Locating a chosen volume per atom among crystals that contain sodium

We screen 13 crystals that contain sodium for a volume per atom of 13.6 Å³, with a tolerance of 1.0 Å³. Each calculation uses PBEsol in VASP and treats a single candidate. Each candidate is listed with its known mean atomic mass.

| candidate | structure | mean atomic mass (u) |
|---|---|---|
| Na4H3Cl | Pm-3m | 16.3 |
| NaScO2 | I4_1/amd | 25.0 |
| NaYBr2Cl2 | R3m | 57.1 |
| Na2NCl | P-6m2 | 23.9 |
| Na2TeO3 | P-3 | 36.9 |
| Na8S3O | Pm-3m | 24.7 |
| NaLiMn3Te4 | Cm | 78.3 |
| NaLiTe | P4/nmm | 52.5 |
| KNa5Sb2O8 | P2 | 32.8 |
| NaZnCuTe2 | P-4m2 | 81.4 |
| Na2PdH4 | I4/mmm | 22.3 |
| Na2SnPbI6 | P4/mmm | 113.3 |
| KNaI2 | P4/mmm | 79.0 |

Previous results on crystals that contain sodium indicate that the volume per atom is mostly larger where the mean atomic mass is higher. The search relies on this trend.

The search begins with Na2TeO3. Its volume per atom is 15.0 Å³.

This exceeds the target. The next candidate has a lower mean atomic mass. We choose KNa5Sb2O8, with 32.8 u, which yields 13.0 Å³.

The search is complete after two runs, as this crystal meets the target within the tolerance.